For TaAs (I4_1md), we look for the pressure that brings the elastic constant C12 to 219.8 GPa, within 3.0 GPa. Each run uses PBEsol in VASP. The settings we can actually compute are 0, 4, 8 and 12 GPa, and that is the full list.

We start at 0 GPa and get 168.8 GPa. Starting at an end of the range, we get a value that is too low. That leaves one direction to search in. 4 GPa comes next and gives 186.3 GPa. We take a linear estimate through the last two runs: about 11.7 GPa. The nearest available setting, 12 GPa, gives 220.3 GPa. We now hit 219.8 GPa within the tolerance, which finishes the search after three runs.